This entry tracks a search over biaxial strain in the (0001) plane for Zn5CoO6 (P3m1). The target is a density of 5.270 g/cm³ within 0.008 g/cm³, and each run uses SevenNet-l3i5 in SevenNet. Only -1, 0, +1 and +2 % are available as settings for the runs.

First run at +1 %: 5.322 g/cm³. Result too high at this point. It is known that stretching a crystal usually lowers its density. Following that, +2 % was tried and gave 5.276 g/cm³. That is within tolerance, so the search stops here.